# Tuning the mean nearest-neighbour distance of In5As4P (Cm) by biaxial strain in the (001) plane

This entry tracks a search for the biaxial strain in the (001) plane that brings the mean nearest-neighbour distance of In5As4P (Cm) to 2.626 Å, within 0.003 Å, using PET-OMat-S calculations in UPET. Bear in mind that we can only look at -4.5, -3, -1.5 and 0 %, since those are the settings for which runs can be done here.

A first calculation at 0 % yields 2.643 Å. The value so far is too high. Since stretching a crystal usually moves its atoms apart, the next setting to try is −3 %, which gives 2.608 Å.

A straight-line estimate through the last two runs lands at about −1.5 %. Since −1.5 % is the nearest available setting, that was run next, giving 2.625 Å. That is close enough to the target of 2.626 Å, and the search ends.